# Finding a target density among crystals that contain aluminium

The task: find, among 12 crystals that contain aluminium, a crystal whose density equals 4.4 g/cm³ to within 0.2 g/cm³. rev-vdW-DF2 calculations in CP2K 2026.2 handle one candidate at a time.

We start from the known mean atomic mass of all candidates:

```
candidate           mean atomic mass (u)
AlB3P2N2 (Cm)                       18.7
AlRh (CsCl type)                    64.9
Al2Cu5Ag (R-3m)                     59.9
YSc3Al2N6 (Cm)                      30.1
Zr2AlC (P6_3/mmc)                   55.4
BaZrAl2O6 (P2_1/m)                  37.9
YScAl4N6 (Cm)                       27.2
AlW (Cmmm)                         105.4
AlRu (CsCl type)                    64.0
AlIn4As5 (R3m)                      86.1
Al3InAsP3 (Pmm2)                    45.5
AlIn3Sb3N (R3m)                     93.8
```

Among crystals that contain aluminium, a higher mean atomic mass mostly goes with a higher density, according to earlier results. This guides our choice of candidates.

A first calculation for Al2Cu5Ag yields 7.5 g/cm³. The result exceeds the target. Next comes YScAl4N6, whose mean atomic mass is lower at 27.2 u, and it yields 3.7 g/cm³. A linear estimate from the last two results suggests a mean atomic mass of roughly 33.2 u. The closest remaining candidate is YSc3Al2N6 (30.1 u), which yields 4.4 g/cm³. That matches the target 4.4 g/cm³ within the tolerance, and the search stops at this crystal after three runs.